For SnO2 (rutile), we search for the share of Sn replaced by Na that yields a lattice parameter a of 4.768 Å within 0.003 Å, running PBEsol calculations in the unnamed code. We restrict the runs to 0, 6.25, 12.5 and 25 %, and no intermediate settings are computed.

Starting at 6.25 %, we find 4.802 Å. This is too high, and a single run does not show which way to go, so a second run follows at 12.5 %. It gives 4.803 Å.

The step takes us away from the target, so the next run goes the opposite way, to 0 %, and yields 4.769 Å. The value now falls within the tolerance, which ends the search after three runs.

The next table sets out each of these runs in the order in which they were performed.

```json
[
  {"share replaced (%)": 6.25, "a (Å)": 4.802},
  {"share replaced (%)": 12.5, "a (Å)": 4.803},
  {"share replaced (%)": 0, "a (Å)": 4.769}
]
```